## Crystals that contain selenium and their band gaps: finding a match

Let's find which of 9 crystals that contain selenium reaches a band gap of 1.83 eV, within 0.10 eV. The band gap of each candidate comes from PBE+D3 in VASP, one at a time. One thing to keep in mind: the structures were relaxed beforehand with a different method, PBE. For each candidate the mean atomic mass is already available, as listed below.

| candidate | structure | mean atomic mass (u) |
|---|---|---|
| Cd2SeS | R-3m | 84.0 |
| MgCdSe2 | P3m1 | 73.7 |
| SnSe2 | P6_222 | 92.2 |
| NaLiSe | half-Heusler | 36.3 |
| SrCaCu2Se4 | P4/mmm | 71.3 |
| Na3Li5Se4 | P-43m | 35.0 |
| Zn5Se2S3 | Cm | 58.1 |
| Zn3Cd2Se2S3 | Cm | 67.5 |
| Zn2SeS | Ima2 | 60.4 |

Among crystals that contain selenium, a higher mean atomic mass has mostly gone with a smaller band gap in earlier results, so we can use the mean atomic mass as a guide.

For the first run we take SnSe2 and get 0.17 eV. Since that's too low, we look for a lower mean atomic mass. For Zn5Se2S3 the mean atomic mass is 58.1 u, and the result is 1.54 eV. The value is below the target, so we move to NaLiSe, with its lower mean atomic mass of 36.3 u. It gives 2.51 eV. So where does that leave us? Going by the results so far and the rule we used to steer the search, the crystal we want should have a mean atomic mass somewhere between 36.3 u and 58.1 u. None of the candidates we haven't tried yet falls in that window. The closest we got was Zn5Se2S3, at 1.54 eV, so after three runs this is where the search ends without a match.